Among 9 crystals that contain gallium, the goal is a band gap of 0.9 eV, within 0.1 eV. Candidates are calculated individually with PBE using VASP. The table below lists the mean nearest-neighbour distance of each candidate, as known from earlier calculations.

```
candidate,structure,mean nearest-neighbour distance (Å)
Al4Ga2Sb3As2P,Pm,2.511
SrLi3GaTe4,P-43m,2.802
Al4Ga3BN8,Pm,1.826
Al4GaInN6,Pm,1.924
AlGaO3,R32,1.914
ScAlGa4In2O12,P1,1.937
NbGa3,I4/mmm,2.705
Lu2Ga3In3,Pmm2,3.030
Al3Ga3BiSb3As2,Cm,2.581
```

To choose the next candidate, it helps that for crystals that contain gallium a larger mean nearest-neighbour distance has mostly gone with a smaller band gap in earlier results.

Starting with NbGa3, the calculated band gap is 0.0 eV. Too low, so the next choice is Al4Ga2Sb3As2P, whose mean nearest-neighbour distance is smaller at 2.511 Å. The result is 0.4 eV. That falls short, so the next candidate is ScAlGa4In2O12, with a smaller mean nearest-neighbour distance of 1.937 Å. Its result is 1.8 eV. At this point there is nothing left to try. The rule we used, together with the values already in hand, puts the mean nearest-neighbour distance of the wanted crystal between 1.937 Å and 2.511 Å, with 0.9 eV as the aim. None of the untried candidates has a value in that range. For reference, Al4Ga2Sb3As2P came closest at 0.4 eV.